### Determination of the biaxial strain in the (001) plane at which K2Se (antifluorite) attains a prescribed band gap

The following question is considered: at which biaxial strain in the (001) plane is a band gap of 3.073 eV obtained for K2Se (antifluorite), within 0.003 eV? It is answered by calculations with HSE06@PBE in GPAW. The crystal structures had been relaxed beforehand with PBEsol. The settings open to calculation are restricted to -1.6, -0.8, 0, +0.8 and +1.6 %.

The starting point is 0 %, for which 3.054 eV is found.

This falls short of the target, but one run alone does not reveal how the value responds to the setting. A second run at +0.8 % gives 3.019 eV.

A straight line through the last two runs reaches the target at about −0.43 %. The nearest available setting is −0.8 %, which gives 3.064 eV.

The target has been approached but not reached, and the next run is accordingly made further on, at −1.6 %. The result is 3.072 eV.

This is within the tolerance, and the search ends.